The question was which of 12 indium-doped crystals has a substitution energy of -0.813 eV, within 0.100 eV. We calculated the substitution energy for one candidate at a time with LDA in the unnamed code. The table below lists the distance to the site's neighbours of each candidate, taken from earlier calculations.

\begin{tabular}{lrrr}
\hline
candidate & crystal structure & defect & mean distance to neighbours (Å) \\
\hline
MgSc4Al2Cd & R-3m & In-doped, cell of 32 atoms & 2.9509 \\
BaSrNb2O6 & Fm-3m & In-doped, cell of 30 atoms & 2.0881 \\
Pt2SiGe & Pmc2\_1 & In-doped, cell of 32 atoms & 2.7290 \\
MoN & P6\_3mc & In-doped, cell of 32 atoms & 2.2766 \\
Si3Ge3Sn2C2 & R3m & In-doped, cell of 30 atoms & 2.2695 \\
AlAgTe2 & I-42d & In-doped, cell of 40 atoms & 2.7672 \\
Si3Ge3N8 & Imm2 & In-doped, cell of 28 atoms & 2.0177 \\
HfMnO3 & R3c & In-doped, cell of 40 atoms & 2.3270 \\
SiGe9 & R3m & In-doped, cell of 40 atoms & 2.5286 \\
RuSi & CsCl type & In-doped, cell of 32 atoms & 2.6097 \\
Ti2Ag & I4/mmm & In-doped, cell of 27 atoms & 2.8862 \\
Co3Pd & Pmm2 & In-doped, cell of 32 atoms & 2.5780 \\
\hline
\end{tabular}

Among indium-doped crystals, a larger distance to the site's neighbours had mostly gone with a lower substitution energy in earlier results, and we chose candidates accordingly. The search began with In-doped Si3Ge3Sn2C2. Its substitution energy was -0.280 eV. Too high. The next candidate, In-doped HfMnO3, had a larger distance to the site's neighbours of 2.3270 Å and came out at 1.222 eV. This went the wrong way for In-doped HfMnO3, contrary to the rule of thumb. Clearly the distance to the site's neighbours did not account for everything, and the search continued. Since the result was too high, we chose In-doped Pt2SiGe, with a larger distance to the site's neighbours (2.7290 Å). Its result was 0.041 eV. Since the result was too high, we chose In-doped Ti2Ag, with a larger distance to the site's neighbours (2.8862 Å). Its result was -0.287 eV. This was too high, so a crystal with a larger distance to the site's neighbours came next: In-doped MgSc4Al2Cd, whose distance to the site's neighbours is 2.9509 Å. It gave -0.806 eV. It was within the tolerance, so this crystal was the one sought and the search stopped.